**Selecting a crystal by Young's modulus from crystals of three elements**

I searched 10 crystals of three elements for a Young's modulus of 269.5 GPa within 9.0 GPa. The Young's modulus of each candidate was computed individually with SevenNet-l3i5 in SevenNet 0.13.0.

The volume per atom of each candidate is known from earlier calculations and is listed in the following table.

| candidate | volume per atom (Å³) |
|---|---|
| Ti4CrN5 (I4/m) | 9.48 |
| Ti2MnRu (P4/mmm) | 14.16 |
| Sn2SeO3 (R-3m) | 17.51 |
| Li2TiAl (Heusler) | 15.06 |
| ZrHf3O8 (P2_1) | 11.83 |
| TiWC (P3m1) | 12.63 |
| Cs4AgF5 (C2/m) | 30.76 |
| HfMo2N3 (P-6m2) | 10.65 |
| ZnHgS2 (P3m1) | 23.52 |
| Ce2AuO4 (I4/mmm) | 14.72 |

In earlier results for crystals of three elements, those with a larger volume per atom mostly had a lower Young's modulus. I relied on this when choosing the next candidate.

A first calculation for TiWC gave 222.9 GPa.

This is too low, so I turned to a crystal with a smaller volume per atom: Ti4CrN5, whose volume per atom is 9.48 Å³. It gave 288.5 GPa.

A straight line through the last two results put the target at a volume per atom of about 10.39 Å³. Of the remaining candidates, HfMo2N3 came nearest (10.65 Å³) and gave 271.6 GPa.

This crystal is the one that was sought, and the search ended after three runs.